In this example we had 10 crystals of space group P-6 and wanted to find one with a transverse speed of sound of 2.18 km/s, within 0.07 km/s. We calculated the transverse speed of sound with PBEsol in VASP 6.6.1, one candidate at a time.

We began by looking up the volume per atom of each candidate, which earlier calculations had already provided. These values are collected here.

```
candidate   volume per atom (Å³)
Ca3Ag3BiP2                  21.2
Ta2VN3                      10.5
BaSr2Cl6                    25.6
Ta2WN3                      11.1
Ta2MoN3                     11.1
Pd6SiGe2                    14.5
Ta2NbN3                     11.2
LaYCl6                      24.3
Ca3Ag3AsP2                  19.6
Ca3Ag3SbP2                  20.7
```

Among crystals of space group P-6, a larger volume per atom had mostly gone together with a lower transverse speed of sound in earlier results. This pattern helped us decide which candidate to try.

We started with Ta2MoN3. Its transverse speed of sound was 3.34 km/s. We were above the target. Following the rule of thumb, we tried Ca3Ag3BiP2, whose volume per atom of 21.2 Å³ is larger. The result was 2.45 km/s. From a linear estimate through the last two points, the target lay near a volume per atom of 24.3 Å³. The nearest candidate left was LaYCl6, with 24.3 Å³. Its result was 2.33 km/s. This was too high, so next we chose a crystal with a larger volume per atom: BaSr2Cl6, whose volume per atom is 25.6 Å³. It gave 2.17 km/s. The value lay within the tolerance, so this crystal was the one, and the search was complete after four runs.